Setting the mean nearest-neighbour distance of Mn2SbAsO6 (R3m) through the biaxial strain in the (0001) plane

At what biaxial strain in the (0001) plane does the mean nearest-neighbour distance of Mn2SbAsO6 (R3m) come to 1.915 Å, within 0.002 Å? The runs below, done with PET-OMat-S in UPET 0.3.1, answer this. Keep in mind that we can run it at -3, -1.5, 0, +1.5 and +3 %, and at no other setting.

The first setting tried was 0 %, and it gave 1.935 Å. Up to now the value is too high. It is known that stretching a crystal usually moves its atoms apart. Following that, the search moves on to -3 %, where the result is 1.915 Å. This result is close enough to 1.915 Å, so no further runs are needed. The search took two runs in total.